The question here is what strain along a shortest lattice vector under uniaxial stress brings the work function of TaFeSe4 (single layer) to 4.97 eV, to within 0.01 eV. Calculations with PBEsol in SIESTA answer it. The geometries used here were relaxed with PBE first. The runs are limited to the following settings: 0, +1.2, +2.4 and +3.6 %.

Run 1 at 0 % comes out at 4.93 eV. The value from the first run is too low, and that run used the end setting of the range. So the only settings worth trying are on the opposite side. With +1.2 % the result is 4.97 eV. Good enough. The search ends here, after two runs in total.